Using PBEsol in the unnamed code, I looked for the pressure at which the minimum direct gap of InGaZnO4 (R3m) equals 1.37 eV to within 0.01 eV. Only the following settings could be computed: 0, 2.5, 5 and 10 GPa.

I began with 0 GPa, which gives 1.17 eV.
Because I had started at an extreme setting and fallen short, there was only one direction left to go. I moved to 5 GPa and obtained 1.28 eV.
By a straight line through the last two points, the target should lie around 9.1 GPa. At 10 GPa, the nearest setting, the result is 1.37 eV.
That result lies within the tolerance, so three runs were all it took.